**On the number of layers required for a specified minimum direct gap in Ga2TeSe (P3m1)**

This section seeks the number of layers for which Ga2TeSe (P3m1) attains a minimum direct gap of 0.7 eV, allowing a deviation of 0.1 eV. The minimum direct gap is calculated with PBE+D3(BJ) using GPAW 26.7.0. Runs were possible at 1, 2, 3 and 4 layers only, and the discussion below is confined to these settings.

Beginning at 1 layer, the first run returns 1.3 eV. The value obtained at the extreme setting used first is too high. This leaves only the settings on one side to be examined, beginning with 3 layers, for which the calculation gives 0.9 eV. The last step moved the value in the right direction but not far enough. The next calculation is therefore made further on, at 4 layers, and gives 0.7 eV. This is sufficiently close to the target value of 0.7 eV, and the search ends here.